We run SIESTA 5.4.2 with PBE+D3 on Mg2SiGeN4 (Pc) and change the biaxial strain in the (010) plane until the mean nearest-neighbour distance lands on 1.8644 Å, within 0.0009 Å. Here the calculations cover -0.75, 0, +0.75 and +1.5 % and no other settings.

We start at 0 % and get 1.8585 Å.

Right now we are too low. Here the physics helps: stretching a crystal usually moves its atoms apart. That points us to +1.5 %, which gives 1.8709 Å.

Fitting a straight line to the last two results, we land at roughly +0.71 %. The closest setting is +0.75 %, and there we get 1.8647 Å.

We are within the tolerance now, so we can stop. In total it takes three runs.